**Tuning the band gap of GeSnO4 (Pmn2_1) by biaxial strain in the (010) plane**

Goal: find the biaxial strain in the (010) plane at which the band gap of GeSnO4 (Pmn2_1) reaches 0.786 eV, within 0.030 eV. Calculated with PBE in Quantum ESPRESSO 7.5. Settings are limited to -3, -2, -1 and 0 %. Other values cannot be run.

At -3 % the value is 1.169 eV. The value from the first run was too high. That run was already at an end of the available settings. So the search moves to the one side left. Next is -2 %, with 0.967 eV.

From a straight line through the last two results: about -1.1 %. Nearest setting, -1 %, gives 0.777 eV. Close enough to 0.786 eV. Search done after three runs.